Question: at which biaxial strain in the (001) plane does the effective electron mass of TaNbAl2O8 (Cm) reach 1.571 mₑ, within 0.009 mₑ? Answered by calculations with PBE in VASP 6.6.1. The admissible settings are -1.5, -0.75, 0, +0.75 and +1.5 %, and no others.

First result, at 0 %, is 1.553 mₑ.

The value is too low. One run does not give the direction, so a second run follows at +1.5 %: 1.652 mₑ.

The results at 0 % and +1.5 % lie on either side of the target. At +0.75 %, between the two: 1.596 mₑ.

Search ended without a match. Adjacent settings 0 % and +0.75 % bracket 1.571 mₑ, yet neither is within the tolerance. The nearer result is that of 0 %, 1.553 mₑ. By linear interpolation, the target would be reached at about +0.31 %.